**Selecting from crystals of space group P3m1 by elastic constant C11**

We look among 12 crystals of space group P3m1 for one whose elastic constant C11 equals 116.7 GPa to within 10.0 GPa. Each candidate in turn receives a PET-OMat-S calculation in UPET 0.3.1.

Previous calculations provide the mean nearest-neighbour distance of all candidates, and the following table summarizes them.

| candidate | mean nearest-neighbour distance (Å) |
|---|---|
| ZnBeTeSe | 2.3594 |
| Mn2CdHgS4 | 2.4761 |
| VCrMo4N6 | 2.1275 |
| AlGa2SbP2 | 2.4279 |
| YAlInN3 | 2.2517 |
| TaNbC | 2.1942 |
| NaMgGa2Ge2 | 2.7670 |
| Cs3SbAsCl9 | 2.8016 |
| Cr4MoAs4C | 2.3496 |
| GaInAsP | 2.4649 |
| InNiAu2Sn | 2.7402 |
| Hf5Ti3C4 | 2.3545 |

The choice of the next candidate follows a trend seen in earlier results for crystals of space group P3m1: a larger mean nearest-neighbour distance mostly comes with a lower elastic constant C11.

1. The first candidate is YAlInN3, and its elastic constant C11 comes out as 290.9 GPa.
2. Since the result exceeds the target, the next candidate has a larger mean nearest-neighbour distance. We take Mn2CdHgS4 (2.4761 Å) and find 80.7 GPa.
3. A linear estimate from the last two results places the target near a mean nearest-neighbour distance of 2.4377 Å. We take AlGa2SbP2, the closest of those left at 2.4279 Å, and obtain 114.4 GPa.

This crystal matches the target 116.7 GPa and ends the search after three runs.